### Selecting from films with (10-10) faces that contain nickel by surface energy

This section searches 12 films with (10-10) faces that contain nickel for a surface energy of 2.37 J/m², within 0.07 J/m². Each candidate is calculated in turn with PET-OMat-S in UPET. For each candidate, the mean nearest-neighbour distance is already known from previous calculations. The table collects these values.

| candidate | crystal structure | film | mean nearest-neighbour distance (Å) |
|---|---|---|---|
| Ni(10-10) | hcp | 12.9 Å | 2.4423 |
| HfAlNi(10-10) | P-62m | 11.8 Å | 2.5306 |
| ThInNi(10-10) | P-62m | 18.8 Å | 2.8212 |
| ZrAlNi(10-10) | P-62m | 5.9 Å | 2.5258 |
| NiCuTe2(10-10) | P-3m1 | 3.6 Å | 2.6159 |
| Al3NiCu2(10-10) | P-3m1 | 14.3 Å | 2.4938 |
| NiTe(10-10) | NiAs type | 3.4 Å | 2.6028 |
| LaZnNi(10-10) | P-62m | 18.9 Å | 2.7228 |
| TiAl3Ni2(10-10) | P-3m1 | 9.7 Å | 2.4755 |
| FeNi(10-10) | R-3m | 5.7 Å | 2.4436 |
| MgNiO2(10-10) | R-3m | 5.2 Å | 1.9445 |
| MnNi(10-10) | R-3m | 3.5 Å | 2.3497 |

The choice of candidates is guided by earlier results. For films with (10-10) faces that contain nickel, those with a larger mean nearest-neighbour distance mostly have a lower surface energy.

Ni(10-10) is calculated first. It gives 2.06 J/m². Too low a value calls for a smaller mean nearest-neighbour distance. The next candidate is MnNi(10-10), at 2.3497 Å. The result is 2.36 J/m². The tolerance is met. The search ends after two runs.